This search covers 13 crystals that contain nitrogen. The target is a mean nearest-neighbour distance of 1.44 Å, within 0.02 Å, calculated with PBE+D3 in SIESTA for one candidate at a time. The table below gives the known mean atomic mass of every candidate.

```
candidate          mean atomic mass (u)
Al4PN3 (P-43m)                    22.62
LiNO3 (R3m)                       13.79
Ga3AlN4 (P3m1)                    36.52
Si3N4 (Fd-3m)                     20.04
LiNO3 (R-3c)                      13.79
AlGaIn2N4 (Cm)                    47.80
InAlN2 (Cm)                       42.45
CuH4C5SN3 (P2_1)                  14.41
Ge3Sn3N8 (R3)                     49.01
B2PN (Cm)                         16.65
Mg3SiSn2N6 (P31m)                 35.21
ZnGeN2 (Pna2_1)                   41.51
Mg3CdI2N2 (Cmm2)                  58.39
```

Earlier results for crystals that contain nitrogen show that those with a higher mean atomic mass mostly have a larger mean nearest-neighbour distance. This guides the choice of candidates.

1. The calculation for Ge3Sn3N8, the first candidate, gives a mean nearest-neighbour distance of 1.94 Å.
2. The result exceeds the target, so the search turns to a lower mean atomic mass. With Al4PN3, whose mean atomic mass is 22.62 u, the value is 2.00 Å.
3. With Al4PN3, the value moved the wrong way, despite the guide. The mean atomic mass does not account for everything, and further candidates are calculated. As the value is above the target, LiNO3 (R3m) is tried next, having a lower mean atomic mass (13.79 u). It yields 1.45 Å.

This matches the target of 1.44 Å within the tolerance, so the search is complete.